The task: find the biaxial strain in the (100) plane that gives HfSnTe2Se2 (Pm) a density of states near the Fermi level of 0.28 states/eV per atom, within 0.01 states/eV per atom. We use r2SCAN+D3(BJ) in VASP. Only the settings -2.4, -1.2, 0, +1.2 and +2.4 % are available for a run, and the search stays within them.

Starting at 0 %, we find 0.18 states/eV per atom. This is too low, and a single run does not show which way to go. A second run at -1.2 % gives 0.17 states/eV per atom. This moves away from the target. We therefore turn to the other side and try +1.2 %, which yields 0.21 states/eV per atom. The value moves toward the target without reaching it. A run further on, at +2.4 %, returns 0.28 states/eV per atom. The search ends here, since the result matches 0.28 states/eV per atom within the tolerance.